The Young's modulus of crystals of space group P-6: looking for a target value

Out of 12 crystals of space group P-6, I looked for one with a Young's modulus of 53.3 GPa, within 10.0 GPa. Each candidate was calculated in turn using PET-OMat-S in UPET 0.3.1.

Values of the volume per atom from earlier calculations are available for all the candidates and are listed in the table.

```
candidate    volume per atom (Å³)
Zr3Si3N8                    13.82
TaV4WC6                      9.84
Ta2MoN3                     11.31
Hf6AlBSb                    19.52
Ti2Co2SiGe                  13.37
HfNbN2                      12.21
Si3Sn3P8                    25.57
Ca3Ag3SbP2                  21.96
HfMoN2                      11.63
VRu4Ge                      14.54
Fe6As2P                     12.05
Ta3Co3SiGe2                 13.96
```

In earlier results for crystals of space group P-6, the volume per atom and the Young's modulus mostly move in opposite directions, with a larger volume per atom going with a lower Young's modulus, and this guided the choice. I began with HfNbN2, which gives 363.5 GPa. The value is above the target, so the next candidate has a larger volume per atom. This is Si3Sn3P8 (25.57 Å³), which gives 52.6 GPa. Si3Sn3P8 meets the target with 52.6 GPa, so the search ended after two runs.